# Minimum optical phonon frequency of SnSiO4 (Cmmm) as a function of biaxial strain in the (100) plane

Sought: the biaxial strain in the (100) plane that gives SnSiO4 (Cmmm) a minimum optical phonon frequency of 138.46 cm⁻¹, within 1.00 cm⁻¹. All runs were made with MACE-MPA-0 in MACE 0.3.16. No settings other than -4.5, -3, -1.5 and 0 % were considered in the calculations.

A first run is made at 0 %. It gives 145.36 cm⁻¹. A value that was too high was obtained in the first run, which used one of the two extreme settings. The remaining candidates all lay on one side, and -3 % was taken next. The result was 131.63 cm⁻¹. A linear estimate through the last two results gives about -1.5 %. The closest available setting, -1.5 %, is used next and yields 138.95 cm⁻¹. This value lies within the tolerance, so the search was concluded after three runs.